Calculations with PBE+D4 in VASP were used to find the biaxial strain in the (001) plane at which Al (fcc) has a basal-plane Drude plasma energy of 12.407 eV, within 0.010 eV. Calculations are restricted to the settings -1.5, -0.75, +0.75 and +1.5 %, and no others can be run.

At +0.75 %, the first run gave 12.495 eV. Too high a value was obtained, and one run does not show which way to go. A second run at +1.5 % gave 12.541 eV. By a linear estimate through the last two runs, about −0.68 % would be needed. At −0.75 %, the nearest setting available, 12.409 eV was obtained. This agrees with the target of 12.407 eV within the tolerance. In total, three runs were made.